Question: at which biaxial strain in the (001) plane does the minimum direct gap of MgSO4 (Cmcm) reach 6.768 eV, within 0.005 eV? We answer this with r2SCAN calculations in VASP. Runs can be done at -1.5, -1, -0.5 and 0 % and nowhere else. Any answer has to come from one of these settings.

Run 1 is at 0 % and gives 6.732 eV. The opening run used one end of the settings. Its value is below what we want. Only the settings on one side can help now. With −1 %, the result is 6.803 eV. A linear estimate from the last two points puts the target near −0.51 %. We run −0.5 %, the closest setting. It gives 6.769 eV. That is within the tolerance of the target. The search ends here.